For Si3Ge3N8 (R-3m), the task is to find the share of Ge replaced by Zr at which the formation energy comes to -1.1384 eV/atom, give or take 0.0300 eV/atom. The runs were done with PBEsol in SIESTA 5.4.2. Since the calculations can only be done at 0, 33.3, 66.7 and 100 %, the question really comes down to which of these settings gets closest.

Starting at 100 %, the value is -1.3388 eV/atom.

Starting at an extreme setting has a useful consequence here: the value was too low, so every remaining candidate lies on the same side. The next run used 66.7 % and returned -1.1211 eV/atom.

That is within the tolerance, so the search stops here.